Searching crystals that contain lead for a target minimum direct gap

Which of 12 crystals that contain lead has a minimum direct gap of 0.41 eV, within 0.10 eV? Each candidate is calculated in turn. The calculations use LAK in VASP. The table below shows the formation energy for each candidate. These values come from earlier calculations.

| candidate | structure | formation energy (eV/atom) |
|---|---|---|
| Pb2O3 | P2_1/c | -1.27 |
| SrPbO3 | I4/mcm | -1.97 |
| TlPbI3 | Cmcm | -1.01 |
| CaTi2PbO6 | P4/mmm | -3.04 |
| SrTi2PbO6 | P4/mmm | -3.08 |
| BaHf2PbO6 | P4/mmm | -3.35 |
| PbZrO3 | cubic perovskite | -2.81 |
| WPb2O5 | C2/m | -2.06 |
| GePbC2 | P-4m2 | 1.03 |
| CsPbF3 | cubic perovskite | -2.90 |
| Ti2SiPbO6 | P4mm | -2.53 |
| CaPbPBr | Pmm2 | -1.02 |

The candidates are crystals that contain lead. For such crystals that contain lead, earlier results link a higher formation energy with a smaller minimum direct gap in most cases. The choice relies on this link.

The first candidate is TlPbI3. Its minimum direct gap comes out at 2.63 eV.

Too high. The next pick is GePbC2, whose formation energy is higher, at 1.03 eV/atom. The result is 0.37 eV.

That is the crystal looked for. No further candidates are needed.